Screening crystals of space group Cmmm that contain tungsten by density of states near the Fermi level

The task is to find which of 13 crystals of space group Cmmm that contain tungsten comes to a density of states near the Fermi level of 1.203 states/eV per atom, allowing 0.030 states/eV per atom. The candidates are calculated with PBE in CP2K 2026.2, one at a time.

From previous calculations, the mean nearest-neighbour distance is known for all of the candidates. These values are collected in the table.

| candidate | mean nearest-neighbour distance (Å) |
|---|---|
| W5Mo | 2.7487 |
| HfW | 2.8623 |
| RuWO4 | 1.9656 |
| NbWSe4 | 2.5333 |
| VW3 | 2.6766 |
| ZrW | 2.8905 |
| TiW5 | 2.7189 |
| MgW | 2.7261 |
| TiW3 | 2.7395 |
| WMo3 | 2.7377 |
| NbWO4 | 1.9971 |
| WSi | 2.5523 |
| WSiO4 | 1.8269 |

Among crystals of space group Cmmm that contain tungsten, a larger mean nearest-neighbour distance has mostly been found together with a higher density of states near the Fermi level in earlier results, so this helped decide which candidate to try next.

Starting with W5Mo, the density of states near the Fermi level comes out as 0.490 states/eV per atom.

This is too low, so the next candidate has a larger mean nearest-neighbour distance: ZrW, with 2.8905 Å. It gives 1.232 states/eV per atom.

With this value inside the tolerance, this crystal is the one that was looked for.